Which of 12 crystals that contain tin has a band gap of 2.1 eV, within 0.1 eV? I calculated the band gap for one candidate at a time, using r2SCAN in the unnamed code.

The volume per atom for each candidate, from earlier calculations:

```
candidate             volume per atom (Å³)
ZnSnP2 (I-42d)                       22.60
SnSb2 (R-3m)                         29.37
SnO2 (CdI2 type)                     13.97
SnO2 (P6_422)                        22.72
Si2Sn (antifluorite)                 23.07
SnP2 (P6/mmm)                        19.92
ZnSnN2 (R-3m)                        11.19
SnTe (rock salt)                     32.30
SnO2 (P4_2/mnm)                      12.08
SnSe (wurtzite)                      34.42
SnSe (NiAs type)                     27.75
SnO2 (Pbcn)                          11.86
```

Earlier results for crystals that contain tin show that those with a larger volume per atom mostly have a smaller band gap. I used this to choose the candidates.

SnSe (NiAs type) comes first. The calculation gives 0.0 eV. The value is too low, so a smaller volume per atom is needed. SnO2 (Pbcn), at 11.86 Å³, gives 2.1 eV. This is the crystal in question. The search is finished after two runs.